# Selecting from crystals that contain titanium by formation energy

Among 13 crystals that contain titanium, the aim is a formation energy of -1.80 eV/atom within 0.10 eV/atom. Candidates are calculated one after another with PBEsol in VASP 6.6.1. From earlier calculations, the mean nearest-neighbour distance of every candidate is already known, as listed below.

```
candidate              mean nearest-neighbour distance (Å)
Ti3C2N (P-3m1)                                       2.122
HfTi2SiO8 (Pmm2)                                     1.877
TiFeNi3Pd3 (P-4m2)                                   2.564
HfTi2NbSi8 (Amm2)                                    2.509
TiNbAl10 (P312)                                      2.792
Hf3Ti3Al2Ni (Amm2)                                   2.654
ZrHfTi2O8 (I-4)                                      1.894
TiMnN2 (P6_3/mmc)                                    2.034
Pr2TiCoO6 (Fm-3m)                                    2.045
Ti2MnAl2FeNi2 (P-4m2)                                2.510
HfTiCo4Ge4 (Cmmm)                                    2.392
Cs2TiF6 (P-3m1)                                      2.155
TiTeO (P3m1)                                         2.258
```

Since earlier results for crystals that contain titanium show a higher formation energy mostly where the mean nearest-neighbour distance is larger, the candidates are chosen with this in mind.

A first calculation, for ZrHfTi2O8, yields a formation energy of -3.38 eV/atom. Since the result is too low, the next candidate has a larger mean nearest-neighbour distance. TiTeO, with 2.258 Å, gives -1.75 eV/atom. This is the crystal that was looked for, and the search ends here.